### The volume per atom of KCl (rock salt) as a function of share of Cl replaced by F

I sought the share of Cl replaced by F at which the volume per atom of KCl (rock salt) comes to 21.245 Å³ with a tolerance of 0.800 Å³, running PET-OMAD-S calculations in UPET at several settings. Calculations are available only at the following settings: 0, 25, 50, 75 and 100 %.

The first run, at 0 %, gives 30.404 Å³. I began at one end of the range of settings, and the result there was too high. All remaining candidates lie on the opposite side, so the second run uses 25 %. It gives 28.207 Å³. I continued in the same direction, to 50 %, since the previous step had not gone far enough. The result there is 25.721 Å³. On a linear estimate from the last two runs, the target lies at about 95 %. The next run was therefore at 100 %, which is as close as the settings allow, and it gives 18.708 Å³. The straight line through the previous two results meets the target near 82 %. I chose 75 % as the closest setting and obtained 22.617 Å³. Since the results for 75 % and 100 % enclose the target of 21.245 Å³ and no setting lies between these two, the search cannot go further, although neither result is within the tolerance. A linear estimate puts the target at about 84 %. The best available setting is 75 %, with 22.617 Å³.

For reference, I collect every run from this section in the following table, in the order in which they were carried out.

\begin{tabular}{lr}
\hline
share replaced (\%) & volume per atom (Å³) \\
\hline
0 & 30.404 \\
25 & 28.207 \\
50 & 25.721 \\
100 & 18.708 \\
75 & 22.617 \\
\hline
\end{tabular}